For Fe8Co7Ni (P4/mmm), we search for the biaxial strain in the (001) plane at which the volume per atom equals 11.412 Å³ within 0.008 Å³. All runs use PET-OMat-S in UPET. The set of possible settings consists of -3, -2, -1 and 0 % and nothing in between.

We begin with 0 %. The result is 11.475 Å³. We know that stretching a crystal usually gives it more volume. With the current value too high, this points to -2 %, which yields 11.390 Å³. The runs at -2 % and 0 % bracket the target. We try -1 % in between and obtain 11.429 Å³. The search ends without a match. Settings -2 % and -1 % lie next to each other and enclose the target 11.412 Å³, yet both miss the tolerance. We report -1 % as the closest, at 11.429 Å³, and estimate by linear interpolation that the target corresponds to about -1.4 %.

The table lists every run described above, in the order in which we make them.

```
strain (%)  volume per atom (Å³)
0                         11.475
-2                        11.390
-1                        11.429
```